**The band gap of BN (R3m) as a function of biaxial strain in the (0001) plane**

Goal: a band gap of 3.97 eV for BN (R3m), within 0.01 eV, by choice of biaxial strain in the (0001) plane. The runs are done with rev-vdW-DF2 in Quantum ESPRESSO. Only the settings -1, 0, +1 and +2 % are available for runs.

Starting at 0 % gives 4.09 eV. Too high, but a single point does not tell the direction. The second run, at +1 %, gives 4.03 eV.

A straight line through the last two runs reaches the target at about +2.0 %. The nearest available setting is +2 %, which gives 3.97 eV. The value is close enough to the target, so the search ends after three runs.